## Using share of Gd replaced by Y to adjust the lattice parameter a of Gd2CuO4 (I4/mmm)

Calculations with MACE-MPA-0 in MACE 0.3.16 are used to answer one question: at which share of Gd replaced by Y does Gd2CuO4 (I4/mmm) reach a lattice parameter a of 3.8937 Å, within 0.0008 Å? The available settings are limited to 0, 25, 50, 75 and 100 %. Other settings cannot be computed.

A first calculation at 0 % gives 3.9100 Å. The first setting tried was the outermost one available. The value it produced was too high. Only one direction is left open. The next run uses 50 % and returns 3.9009 Å.

The last two runs define a straight line. It meets the target at about 90 %, so we take the nearest setting, 100 %. The result is 3.8934 Å. That value is near enough to the target, so we stop after three runs.